Using r2SCAN in the unnamed plane-wave code, the Debye temperature is calculated for one candidate after another, in order to find which of 14 crystals of space group C2/m reaches 172 K within 10 K.

The table below lists the volume per atom of each candidate, as obtained in earlier calculations.

| candidate | volume per atom (Å³) |
|---|---|
| Co8BC3 | 9.139 |
| Ta4NbMo | 17.616 |
| GeSn2Te4 | 31.548 |
| Mg6Te5Se | 25.345 |
| Ni2BC | 8.100 |
| LaInCu2O4 | 15.905 |
| TaIr5 | 14.685 |
| Mg2ZnHg3O6 | 13.366 |
| Ti3GeO8 | 10.139 |
| Si5Ge | 20.552 |
| GdGa3O6 | 12.511 |
| Mg2CdHg3O6 | 14.305 |
| Fe2Ni4Pt3 | 12.637 |
| V2Cd2O7 | 14.061 |

Among crystals of space group C2/m, the Debye temperature has in earlier results mostly fallen as the volume per atom rises, and the search is guided accordingly. The search begins with TaIr5. Its Debye temperature is calculated to be 416 K. Since the value is too high, a candidate with a larger volume per atom is chosen, namely Mg6Te5Se (25.345 Å³). The calculation gives 307 K. The value is too high. Taking GeSn2Te4 next, whose volume per atom is 31.548 Å³ and thus larger, gives 172 K. The result matches the target of 172 K within the tolerance, so this crystal is the one looked for, found after three runs.